Selecting a candidate by density from crystals of space group Fd-3m

To find which of 9 crystals of space group Fd-3m reaches a density of 5.74 g/cm³ (within 0.20 g/cm³), candidates were run one by one with PBEsol in VASP 6.6.1. The mean atomic mass of every candidate is already known and is listed below.

```
candidate  mean atomic mass (u)
V2C                        38.0
RbOs2C6                    59.8
Nb2C                       65.9
CsW2N6                     65.0
Hf2CN                      95.7
FeCo                       57.4
HfS2                       80.9
Cd2Sb2O7                   52.8
CO2                        14.7
```

Among crystals of space group Fd-3m, a higher mean atomic mass has mostly gone with a higher density in earlier results, and the search uses this as a guide. The first candidate is Nb2C, and its density comes out as 7.92 g/cm³. That is too high, so a crystal with a lower mean atomic mass is next: Cd2Sb2O7, with a mean atomic mass of 52.8 u. It gives 7.00 g/cm³. The next choice follows a straight line through the last two results, which reaches the target at a mean atomic mass near 34.9 u. Nearest remaining is V2C (38.0 u), with 5.87 g/cm³. That matches the target of 5.74 g/cm³, and the search ends after three runs.